# Search over thickness of a film with (010) faces for a chosen electron affinity of ZnCd2Te2Se (Imm2)

For ZnCd2Te2Se (Imm2), the thickness of a film with (010) faces giving an electron affinity of 4.226 eV, to within 0.010 eV, was sought through a series of calculations with LDA in GPAW. Only the settings 4.3, 6.5, 8.7 and 10.9 Å were open to calculation.

The first run, at 4.3 Å, gave 3.913 eV.

At the outermost setting, the first run had returned a value below the target. The search continued on the one remaining side with 6.5 Å, which gave 4.232 eV. With this value inside the tolerance, the search was complete after two runs.